We wanted to find the biaxial strain in the (0001) plane at which the volume per atom of W4Mo (R-3m) came to 15.88 Å³, within 0.04 Å³, and answered this with PET-OMAD-S calculations in UPET. Calculations were limited to the settings -1, 0, +1 and +2 %.

At -1 %, the first calculation gave 15.48 Å³. At this stage the value was too low. It is known that stretching a crystal usually gives it more volume. The search therefore continued with 0 %, and the result was 15.63 Å³.

A straight line through the last two runs reached the target at about +1.7 %. The nearest available setting was +2 %, which gave 15.99 Å³. The linear estimate from the last two runs was about +1.4 %. The closest setting available was +1 %, and it gave 15.80 Å³. The search stopped at the neighbouring settings +1 % and +2 %. Their results enclosed the target of 15.88 Å³, yet neither came within the tolerance. Of the two, +1 % came closer, giving 15.80 Å³. Interpolating in a straight line gave an estimate of about +1.4 %.